The volume per atom of La2Se2S (P-6m2) as a function of biaxial strain in the (10-10) plane

The task is to find the biaxial strain in the (10-10) plane at which La2Se2S (P-6m2) has a volume per atom of 34.24 Å³, to within 0.09 Å³. The calculations use r2SCAN in VASP 6.6.1. The choice of settings is limited to -2.4, -1.2, 0, +1.2 and +2.4 %.

At 0 %, the first calculation yields 34.92 Å³.

It is known that stretching a crystal usually gives it more volume. The value so far is too high, so the next run uses −2.4 %, with a result of 34.08 Å³.

The target lies between the results at −2.4 % and 0 %, so the next run is at −1.2 %. It gives 34.51 Å³.

The search ends without a setting inside the tolerance. The results for −2.4 % and −1.2 %, which are neighbours, enclose the target of 34.24 Å³. Of these, −2.4 % comes closest with 34.08 Å³. Drawing a straight line between them gives about −2.0 % for the target.